Finding the biaxial strain in the (001) plane that gives Ba2SrTi3O9 (Pm) its wanted mean nearest-neighbour distance

At which biaxial strain in the (001) plane does the mean nearest-neighbour distance of Ba2SrTi3O9 (Pm) reach 2.056 Å, within 0.001 Å? Calculations with PBE in VASP answer this. Only the settings -1.6, -0.8, 0, +0.8 and +1.6 % are available for a run, and the search stays within them.

We start at 0 % and obtain 2.062 Å. The current result is too high. Since stretching a crystal usually moves its atoms apart, the next run moves to −1.6 %, which gives 2.051 Å.

A linear estimate gives about −0.87 %. Since −0.8 % is the nearest available setting, we run it and get 2.056 Å. This lies within the tolerance, so the search stops after three runs.